Search among 9 crystals of space group Cmmm that contain gold for a maximum zone-centre phonon frequency without LO shift of 212 cm⁻¹ (tolerance 3 cm⁻¹). Each candidate run separately, PET-OMat-S in UPET.

Earlier calculations give the following mean nearest-neighbour distance for the candidates.

```
candidate  mean nearest-neighbour distance (Å)
Ag3Au                                     2.93
Zr2InNiAu                                 2.70
AlIn3Au2                                  2.74
In3Ni2Au                                  2.69
Al2AgAu                                   2.70
In2CoAu                                   2.76
CdAuGe8                                   2.59
MnAu5                                     2.86
Y2MgNiAu                                  2.83
```

For crystals of space group Cmmm that contain gold, earlier results give a trend: where the mean nearest-neighbour distance is larger, the maximum zone-centre phonon frequency without LO shift is mostly lower. The choice of candidates follows this. Start with CdAuGe8: 225 cm⁻¹. Too high, so the search moves to a larger mean nearest-neighbour distance. In3Ni2Au, with 2.69 Å, gives 211 cm⁻¹. This crystal fits. No further candidates checked.